# A screen of crystals that contain sulfur by maximum zone-centre phonon frequency without LO shift

The goal was to find, among 12 crystals that contain sulfur, a crystal with a maximum zone-centre phonon frequency without LO shift of 387 cm⁻¹, give or take 10 cm⁻¹. Candidates were calculated one by one with r2SCAN in the unnamed plane-wave code.

The table gives the mean atomic mass of each candidate, known in advance.

| candidate | mean atomic mass (u) |
|---|---|
| GaCu2BS4 (I-42m) | 42.0 |
| Hg3TeSeS (Imm2) | 140.1 |
| CdS (R3m) | 72.2 |
| GaAuS2 (I-42d) | 82.7 |
| Zn3HgS4 (Pm) | 65.6 |
| Co3S4 (Fd-3m) | 43.6 |
| In4Se3S3 (R32) | 79.2 |
| InAgS2 (I4/mcm) | 71.7 |
| LiHS (Ama2) | 13.3 |
| Be4CdSe2S3 (R3m) | 40.3 |
| MgZn4S5 (R3m) | 44.6 |
| TaTeS (F-43m) | 113.5 |

This rule held for crystals that contain sulfur in earlier results: those with a higher mean atomic mass mostly had a lower maximum zone-centre phonon frequency without LO shift. It shaped the order of the search.

LiHS was calculated first. Its maximum zone-centre phonon frequency without LO shift came to 2660 cm⁻¹.

With the result too high, the next pick was Hg3TeSeS, whose mean atomic mass was higher at 140.1 u. It gave 216 cm⁻¹.

The result fell short, so a crystal with a lower mean atomic mass came next. TaTeS, at 113.5 u, gave 389 cm⁻¹.

The match was close enough to 387 cm⁻¹, and the search among the crystals ended with this one.